I ask at which strain along [1-100] under uniaxial stress the minimum direct gap of GaAlN2 (P3m1) reaches 2.81 eV, within 0.01 eV, and answer this with PBE calculations in FLEUR. The geometries come from an earlier relaxation with PBEsol, not from the method used for the properties. For this question I was limited to 0, +0.5, +1 and +1.5 %.

The initial run at 0 % gives a value of 2.90 eV. I began at an extreme of the setting range and obtained a value above the target. That left settings on one side only, and I continued with +0.5 %, which yielded 2.87 eV. Drawing a straight line through the two most recent results, I place the target at about +1.50 %. The calculation at +1.5 %, the closest setting available, yields 2.80 eV. This is close enough to 2.81 eV to meet the tolerance, and I stopped there.